The task was to find, by calculation with PBEsol in the unnamed plane-wave code, the biaxial strain in the (001) plane at which ZrAlCN (P4/mmm) has a volume per atom of 11.239 Å³ within 0.020 Å³. I should say that runs are possible at -1.5, -0.75, 0, +0.75 and +1.5 % and at nothing in between.

The first setting tried was 0 %, and it gave 11.034 Å³. The value so far is too low. Since stretching a crystal usually gives it more volume, the next setting belongs on the side that corrects this, so I tried +0.75 %, which gives 11.142 Å³. Going by a straight line through the last two points, the target should be reached near +1.42 %. The nearest available setting, +1.5 %, gave 11.252 Å³. This result is close enough to 11.239 Å³, so no further runs are needed. The search took three runs in total.